Among 10 crystals that contain silver, the search is for a crystal with an effective electron mass of 0.237 mₑ, within 0.010 mₑ, and the candidates are taken one by one and calculated with MGGAC using VASP. The calculations start from crystal structures that had already been relaxed with HSE06. For each of the candidates, the band gap is known from previous calculations, as summarised in the table that follows.

| candidate | structure | band gap (eV) |
|---|---|---|
| CdAg2GeSe2S2 | Fmm2 | 1.1 |
| MgAg2GeSe2S2 | Fmm2 | 1.4 |
| LiAl2AgSe4 | I-4 | 3.3 |
| LaGa2Ag3O6 | C2/m | 1.5 |
| LiAl2AgTe4 | I-4 | 3.0 |
| Ag2HgGeSe2S2 | Fmm2 | 0.8 |
| CdAg2SiSe2S2 | C2 | 1.6 |
| LiAl2AgS4 | I-4 | 3.6 |
| ZnAg2GeSe2S2 | Fmm2 | 1.0 |
| AlGa2Ag3S6 | P31m | 1.9 |

For crystals that contain silver, earlier results indicate that a larger band gap mostly comes with a larger effective electron mass. This relation is used to direct the search.

The search opens with CdAg2GeSe2S2, for which the effective electron mass comes to 0.171 mₑ. Since this is too low, a crystal with a larger band gap is taken next: LaGa2Ag3O6, with a band gap of 1.5 eV, which gives 0.426 mₑ. The result lies above the target, so the next candidate should have a smaller band gap. This is MgAg2GeSe2S2, whose band gap is 1.4 eV, and it yields 0.233 mₑ. This crystal is therefore the one that was sought, and the search ends here.